The question is which of 9 films that contain mercury has a work function of 1.8 eV, within 0.1 eV. The work function is calculated with PBE in SIESTA 5.4.2, one candidate at a time.

Here is the mean nearest-neighbour distance for each candidate, taken from earlier calculations:

| candidate | crystal structure | film | mean nearest-neighbour distance (Å) |
|---|---|---|---|
| Mg2HgPbS4(110) | – | 11 Å, Pb at the surface | 2.6391 |
| RbHg2(100) | Imma | 10.6 Å | 3.2372 |
| SrInHg(10-10) | – | 9 Å, Hg at the surface | 3.1948 |
| ScCdHg2(0001) | – | 7 Å, Hg at the surface | 3.0695 |
| HgRu2Si(110) | P4/mmm | 6.2 Å | 2.5746 |
| MgHgS2(110) | – | 11 Å, Hg at the surface | 2.6345 |
| Ag2Au3Hg(11-20) | – | 9 Å, Hg at the surface | 2.8668 |
| Zn3HgPt2(001) | – | 7 Å, Hg at the surface | 2.5799 |
| Zn2Hg3(101) | – | 12 Å, Zn at the surface | 2.9343 |

To pick the next candidate, it helps that earlier results for films that contain mercury show the work function mostly falling as the mean nearest-neighbour distance rises: a larger mean nearest-neighbour distance tends to mean a smaller work function.

A first run on Zn2Hg3(101) yields 3.3 eV. Since the result is above the target, I picked SrInHg(10-10), with a larger mean nearest-neighbour distance of 3.1948 Å, and got 2.6 eV. With the last result too high, RbHg2(100) follows (mean nearest-neighbour distance 3.2372 Å, which is larger), and it gives 1.8 eV. With that, the search is over, since this crystal meets the target within tolerance.